Searching crystals of four elements for a target shear modulus

Using PET-OMat-S in UPET 0.3.1, we calculate the shear modulus of 14 crystals of four elements one after the other until one of them comes within 5.0 GPa of 23.6 GPa. From earlier calculations, the volume per atom of each candidate is already known. The values are listed below.

```json
[
  {"candidate": "Hf2Ti2CrC5 (R-3m)", "volume per atom (Å³)": 10.808},
  {"candidate": "TaSi2Ge2C (Imm2)", "volume per atom (Å³)": 17.812},
  {"candidate": "ZrHfMo4N6 (P3m1)", "volume per atom (Å³)": 10.732},
  {"candidate": "SrRu2SnO6 (Fm-3m)", "volume per atom (Å³)": 12.490},
  {"candidate": "AgIrWMo (Pmm2)", "volume per atom (Å³)": 15.613},
  {"candidate": "MgAl4As4Se (R3m)", "volume per atom (Å³)": 24.177},
  {"candidate": "Hf2Ta3CN4 (Cm)", "volume per atom (Å³)": 11.305},
  {"candidate": "TaNi6Ir2Si3 (Pm)", "volume per atom (Å³)": 12.347},
  {"candidate": "TaNbVN3 (P3)", "volume per atom (Å³)": 10.976},
  {"candidate": "Zr2Ti2VN5 (Imm2)", "volume per atom (Å³)": 10.592},
  {"candidate": "SrMnBiAs (I4/mmm)", "volume per atom (Å³)": 27.085},
  {"candidate": "TiNi3Ir3W (Pmm2)", "volume per atom (Å³)": 13.386},
  {"candidate": "Al6Sb3AsP2 (Cm)", "volume per atom (Å³)": 25.764},
  {"candidate": "In5Sb2As2P (Cm)", "volume per atom (Å³)": 31.556}
]
```

In crystals of four elements, as earlier results show, the shear modulus mostly decreases as the volume per atom becomes larger. This served as our guide in the search.

First we calculate Hf2Ta3CN4 and obtain 120.6 GPa.

Since the value is too high, the next choice is MgAl4As4Se, with a larger volume per atom of 24.177 Å³. Its result is 33.0 GPa.

The next candidate is chosen with a straight line through the last two results, which meets the target at a volume per atom of about 25.558 Å³. This is closest to Al6Sb3AsP2 (25.764 Å³), which gives 32.2 GPa.

Too high, so we move to a larger volume per atom. The candidate SrMnBiAs has 27.085 Å³ and gives 20.9 GPa.

That matches the target of 23.6 GPa, and the search stops after four runs.